### Which value of the biaxial strain in the (0001) plane brings Cu3TeSe2 (P3m1) to the wanted mean nearest-neighbour distance

The question was what biaxial strain in the (0001) plane brings the mean nearest-neighbour distance of Cu3TeSe2 (P3m1) to 2.433 Å, give or take 0.002 Å. I searched for the answer with PBEsol in VASP 6.6.1. The settings available to me are 0, +1, +2 and +3 %, and nothing in between.

Starting at 0 %, I got a value of 2.424 Å.

The value so far was too low. Since stretching a crystal usually moves its atoms apart, I knew which side to go to, and the next run at +2 % gave 2.444 Å.

A linear estimate from the two latest runs gives about +0.9 %. The nearest available setting is +1 %, and there the result was 2.434 Å.

This is close enough to 2.433 Å, and the search ended with that run.